The density of ZrTi3NbN5 (I4mm) is to be brought to 6.45 g/cm³, within 0.02 g/cm³, by choice of the biaxial strain in the (001) plane. Runs at several settings are calculated with rev-vdW-DF2 in CP2K 2026.2. No settings other than -1.2, 0, +1.2 and +2.4 % are accessible for the runs.

A first run at 0 % gives 6.34 g/cm³.

It is known that stretching a crystal usually lowers its density. With the current value too low, the search was therefore moved to −1.2 %, which gave 6.46 g/cm³.

With this, the target of 6.45 g/cm³ is met within the tolerance, and the search is ended.